Using VASP 6.6.1 with r2SCAN, the lattice parameter a is calculated for candidates from 9 crystals of the CsCl type, one at a time, until one reaches 3.463 Å within 0.020 Å. The search is guided by the mean atomic mass, which is already known for all candidates:

| candidate | mean atomic mass (u) |
|---|---|
| TiO | 32 |
| YbPd | 140 |
| AlRh | 65 |
| TiRh | 75 |
| ZnO | 41 |
| CuRu | 82 |
| AlIr | 110 |
| AlCo | 43 |
| MnAs | 65 |

Among crystals of the CsCl type, a higher mean atomic mass has mostly gone with a larger lattice parameter a in earlier results. This trend is used to choose which candidate to try.

First to be calculated is MnAs, with a lattice parameter a of 3.214 Å. The result lies below the target. The next choice, CuRu, has a higher mean atomic mass of 82 u and gives 2.935 Å. With CuRu the value drifted away from the target instead of approaching it. This indicates that the mean atomic mass is not the whole story, and the search continues. Since the result is below the target, YbPd is chosen next for its higher mean atomic mass of 140 u. Its result is 3.470 Å. The result is within tolerance of the target, which identifies this as the crystal sought.